Here the goal is a work function of 3.19 eV, to within 0.07 eV, among 12 films with (001) faces. I did the calculations one by one with WC in SIESTA.

Earlier calculations give the mean nearest-neighbour distance of each candidate, listed in the table below.

| candidate | crystal structure | film | mean nearest-neighbour distance (Å) |
|---|---|---|---|
| Al2CoNi(001) | P2_1 | 13.7 Å | 2.3771 |
| CrO2(001) | P4_2/mnm | 7.2 Å | 1.7775 |
| NiCu3Pt(001) | – | 13 Å, Ni at the surface | 2.4614 |
| FeCo(001) | Cmme | 7.9 Å | 2.3756 |
| Cu3AuPt(001) | – | 13 Å, Au at the surface | 2.5629 |
| Mg3Ni2O5(001) | – | 10 Å, Ni at the surface | 2.0731 |
| ZrTiAg(001) | – | 12 Å, Ti at the surface | 2.8586 |
| PdSi(001) | Pnma | 12.3 Å | 2.4337 |
| SrSi2(001) | P4_332 | 6.5 Å | 2.6287 |
| TiAl2(001) | I4_1/amd | 12.1 Å | 2.7224 |
| NiCu(001) | P4/nmm | 21.1 Å | 2.4497 |
| ZrHfAg(001) | – | 12 Å, Hf at the surface | 2.9491 |

For films with (001) faces, earlier results show that those with a larger mean nearest-neighbour distance mostly have a smaller work function, so I used that to guide the choice. I started with CrO2(001), which gives 5.81 eV. With the value too high, the next candidate is ZrTiAg(001), with a larger mean nearest-neighbour distance (2.8586 Å). It yields 3.15 eV. This crystal is the one I was searching for.